The search seeks, among 8 crystals that contain nitrogen, one with an entropy at 298 K of 30.4 J/(K·mol of atoms) to within 0.3 J/(K·mol of atoms), calculating each candidate in turn with PET-OMAD-S in UPET 0.3.1.

For each candidate, the volume per atom from earlier calculations is as follows.

| candidate | structure | volume per atom (Å³) |
|---|---|---|
| Sc3InN | Pm-3m | 17.2 |
| ScInN2 | R-3m | 11.8 |
| Ca3SbN | Pm-3m | 22.1 |
| Sc6In2CN | Fm-3m | 17.7 |
| Hf4C3N | Pm-3m | 12.0 |
| CdCN2 | R-3m | 13.1 |
| TaN | NiAs type | 10.6 |
| B4P3N | Cm | 10.1 |

Among crystals that contain nitrogen, a larger volume per atom has mostly gone with a higher entropy at 298 K in earlier results. The choice of candidates follows this rule.

1. The first candidate, ScInN2, gives an entropy at 298 K of 20.1 J/(K·mol of atoms).
2. Too low, so the search turns to a larger volume per atom, choosing Sc6In2CN (17.7 Å³), which gives 25.8 J/(K·mol of atoms).
3. To raise the result, Ca3SbN, with a larger volume per atom of 22.1 Å³, is calculated next: 30.3 J/(K·mol of atoms).

It is thus the crystal sought, found after three runs.